This search looks for the biaxial strain in the (010) plane at which the minimum direct gap of Al6GaP7 (Cm) comes to 1.959 eV, within 0.020 eV. Each run uses r2SCAN in VASP 6.6.1. Only the values -3, -2, -1 and 0 % can be sampled in the calculations.

The search begins at 0 %, which gives 2.234 eV. Run one used the outermost setting, and the value came out too high. The remaining settings are all on one side. The search moved to -1 %. This run gave 2.118 eV. The last two runs, joined by a straight line, point to about -2.4 %. At -2 %, the nearest available setting, the result is 1.960 eV. The result is within the tolerance, so the search stops. In total we made three runs.